Among 14 crystals that contain titanium, one with an elastic constant C33 of 126.4 GPa, within 10.0 GPa, was sought. The elastic constant C33 was calculated for one candidate at a time with MACE at the MACE-MPA-0 level. From earlier calculations, the following values of mean nearest-neighbour distance are available for the candidates.

| candidate | structure | mean nearest-neighbour distance (Å) |
|---|---|---|
| Ti2CuPt | P4mm | 2.628 |
| TiAl10W | P312 | 2.745 |
| TiNbSe4 | P-4m2 | 2.616 |
| TiNb3Co8 | P-4m2 | 2.508 |
| La2TiCoS6 | P4/mmm | 2.464 |
| CsTi2P2 | I4/mmm | 2.734 |
| Ti2SiGe | P4/mmm | 2.719 |
| HfTiSi2O8 | I-4m2 | 1.710 |
| ZrTi2Pb3O9 | P-3m1 | 2.113 |
| Ti2TaAlW4 | P4/mmm | 2.748 |
| HfTiZnPd | P4/mmm | 2.790 |
| TiCo4Mo | R-3m | 2.457 |
| TiVAs | P4/nmm | 2.585 |
| HfTiCrN3 | I4mm | 2.050 |

For crystals that contain titanium, it was found earlier that the elastic constant C33 is mostly lower where the mean nearest-neighbour distance is larger. This trend is used in selecting candidates.

Ti2SiGe was calculated first, yielding an elastic constant C33 of 272.3 GPa. The value exceeds the target. Accordingly, HfTiZnPd, whose mean nearest-neighbour distance is larger at 2.790 Å, was calculated next and yielded 130.8 GPa. This crystal is therefore the one that was sought, and the search is ended.